The target is a minimum direct gap of 2.309 eV for MgTe (wurtzite), within 0.005 eV, and the variable to adjust is the shear strain between [11-20] and [1-100]. Each run was a calculation with PBEsol in FLEUR. The geometries come from an earlier relaxation with r2SCAN. Because the available runs cover just 0, +1.5, +3 and +4.5 %, the question can only be answered to the resolution of these settings.

Starting at +3 % gives a value of 2.278 eV.

This is too low, and one run does not show which way to go, so a second run was made at +1.5 %. It gives 2.312 eV. Since this is within the tolerance, the search stopped at this point, having taken two runs.